This section searches for the strain along [0001] under uniaxial stress at which MnGaPtOs (R3m) has a volume per atom of 14.65 Å³, within 0.01 Å³. The runs use PET-OMat-S in UPET 0.3.1. The data set covers 0, +1.5, +3 and +4.5 % and no intermediate settings.

The search opens with a run at 0 %, which gives 14.36 Å³.

It is known that stretching a crystal usually gives it more volume. With the current value too low, the next setting is +3 %, and it gives 14.55 Å³.

Following a straight line through the last two points, the target should be reached near +4.6 %. At +4.5 %, the closest available setting, the result is 14.65 Å³.

That result is close enough to 14.65 Å³, and the search stops after three runs.